The task is to find the share of Hg replaced by Zn at which the lattice parameter c of Hg3SeS2 (Cm) reaches 6.920 Å, within 0.050 Å. We answer it with PBEsol calculations in the unnamed plane-wave code. Calculations are available only at 0, 33.3, 50, 83.3 and 100 %, so the answer has to be chosen from among these settings.

The first run, at 0 %, gives 7.307 Å. We started at one end of the available settings, and the value there is too high. Only the settings on the opposite side can help, so the next run uses 33.3 % and yields 7.060 Å.

Taking the last two runs as points on a straight line puts the target at roughly 52 %. Running at 50 %, as near to that as the settings allow, gives 7.007 Å. On a straight line through the last two points, the target lies at about 77 %. The closest setting we can use is 83.3 %, and there the result is 6.777 Å. Since no further setting lies between 50 % and 83.3 %, and neither of their results is within the tolerance of the target, no setting satisfies the condition. The closest is 50 %, which gives 7.007 Å. Linear interpolation between the two results suggests that 6.920 Å would be met at about 63 %.